Which of 11 crystals with the rutile structure has a mean nearest-neighbour distance of 1.9761 Å, within 0.0200 Å? The mean nearest-neighbour distance is calculated with WC in GPAW 26.7.0, one candidate at a time. Before the search begins, the mean atomic mass is already available for every candidate, as shown below.

| candidate | mean atomic mass (u) |
|---|---|
| NiF2 | 32 |
| CdCl2 | 61 |
| SnO2 | 50 |
| GeO2 | 35 |
| SiSe2 | 62 |
| PbO2 | 80 |
| MgCl2 | 32 |
| SiS2 | 31 |
| MgH2 | 9 |
| MgF2 | 21 |
| SiO2 | 20 |

For crystals with the rutile structure, previous results suggest a simple guide: where the mean atomic mass is higher, the mean nearest-neighbour distance is mostly larger as well. The candidates are picked with this in mind.

We begin with MgCl2. Its mean nearest-neighbour distance comes out as 2.4814 Å. The value is too high. A lower mean atomic mass should help, so SiO2 (20 u) is next. Its result is 1.7741 Å. A linear estimate through the last two results gives a mean atomic mass of about 23 u. Next is MgF2, with 21 u, the closest among the remaining candidates. The result is 1.9861 Å. The search ends with this crystal, after three runs.